This section determines the strain along [100] under uniaxial stress at which HfTiV2O8 (Cmm2) has a density of 5.735 g/cm³, to within 0.004 g/cm³, using PBE calculations in VASP 6.6.1. I could run the calculations only at the following settings: -2.4, -1.2, 0, +1.2 and +2.4 %.

The first run, at 0 %, gave 5.775 g/cm³. It is known that stretching a crystal usually lowers its density. Because the current value was too high, this pointed to +2.4 % as the next setting, and the run there gave 5.726 g/cm³.

Since the target falls between the values at 0 % and +2.4 %, the next run was at +1.2 %, between the two. The result was 5.747 g/cm³. The search ended without a match. The target of 5.735 g/cm³ falls between the results for the neighbouring settings +1.2 % and +2.4 %, but both lie outside the tolerance. I report +2.4 % as the closest, at 5.726 g/cm³, and linear interpolation places the target near +1.9 %.